We determine the share of Zn replaced by Mg at which the effective hole mass of ZnSe (zinc blende) reaches 0.211 mₑ within 0.010 mₑ, using WC calculations in Quantum ESPRESSO. Calculations are available only at the following settings: 0, 25, 50, 75 and 100 %.

The search starts at 50 %, giving 0.336 mₑ. This is above the target. A second run at 25 % establishes the direction and gives 0.268 mₑ. Taking the last two results as linear gives about 4 % for the target. The nearest available setting is 0 %, with 0.210 mₑ. As this is within tolerance of the target value, no further runs are needed.